## Finding the pressure that gives FeS2 (Pnnm) a chosen density

Problem: find the pressure for which the calculated density of FeS2 (Pnnm) lies within 0.020 g/cm³ of 5.329 g/cm³. Method: PBEsol, in SIESTA. Only the following settings are available for runs: 0, 5, 10 and 15 GPa.

At 0 GPa, the starting point, the result is 5.047 g/cm³. The value so far is too low. Since pressure raises the density, the next setting should be 5 GPa. The run at 5 GPa gives 5.187 g/cm³. A straight line through the last two runs reaches the target at about 10.1 GPa. The nearest available setting is 10 GPa, which gives 5.316 g/cm³. Since this is within the tolerance, the search is finished after three runs.

It helps to see all the runs together. The table gives them in the order in which they were done.

| pressure (GPa) | density (g/cm³) |
|---|---|
| 0 | 5.047 |
| 5 | 5.187 |
| 10 | 5.316 |